We want the pressure that brings the maximum zone-centre phonon frequency without LO shift of Zn4SeS3 (P3m1) to 343 cm⁻¹. A deviation of up to 1 cm⁻¹ is accepted. The runs use PBEsol, in VASP. Bear in mind that the runs are limited to 0, 1.5, 3 and 4.5 GPa.

At 0 GPa, the starting point, the value is 335 cm⁻¹. The first setting was the outermost one available. Its value was too low. So the remaining choices all lie on one side. We try 1.5 GPa next and obtain 343 cm⁻¹. This is within the tolerance, so the search ends.